Among 11 crystals that contain oxygen, we look for one with a band gap of 2.3 eV ± 0.1 eV. Candidates are calculated one by one with LDA in GPAW 26.7.0. Relaxation of the structures was done first, with r2SCAN+D3(BJ).

Known beforehand is the mean atomic mass of every candidate:

```
candidate         mean atomic mass (u)
RuO4 (C2/c)                       33.0
HfTiO6 (Pm)                       40.3
Hg2TeO3 (Pma2)                    96.1
MgSn3O4 (P4mm)                    55.6
H2SeO3 (P1)                       21.5
ZnSnO2 (P2_1/m)                   54.0
ZnCdSn2O4 (Imm2)                  59.9
H25C23NO4 (P-1)                    7.2
TeO2 (Aea2)                       53.2
RuO4 (P-43n)                      33.0
CdSn5O6 (Pm)                      66.8
```

For crystals that contain oxygen, a higher mean atomic mass has mostly gone with a smaller band gap in earlier results, and the choice follows this.

1. For MgSn3O4, the first candidate, the band gap is 1.1 eV.
2. The result is below the target. A lower mean atomic mass is needed, so RuO4 (P-43n) (33.0 u) comes next and gives 2.3 eV.

The search is over: this is the crystal sought. Total: two runs.